Calculations with PBEsol in VASP 6.6.1 were used to find at which biaxial strain in the (0001) plane the strain normal to the plane of AlPO4 (P6_422) came to 1.14 %, within 0.30 %. The settings open to the runs were limited to -2, -1, +1 and +2 %.

At +1 %, the first result was -1.28 %. At this point the result was too low. It is known that a crystal that is stretched in a plane usually gets thinner across it, so the search moved to -1 %. This gave 1.25 %. This met the target within the tolerance. In all, two runs were made.